We looked for the strain along [0001] under uniaxial stress that brings the volume per atom of InP (wurtzite) to 26.846 Å³ (tolerance 0.030 Å³), calculating with PET-OMat-S in UPET. Calculations can only be run at the following settings: 0, +1.2, +2.4 and +3.6 %.

Starting at 0 %, we obtain 26.445 Å³.

The current value is too low. As stretching a crystal usually gives it more volume, +2.4 % is the sensible next step, and it gives 26.844 Å³. Close enough to 26.846 Å³, so the search is complete.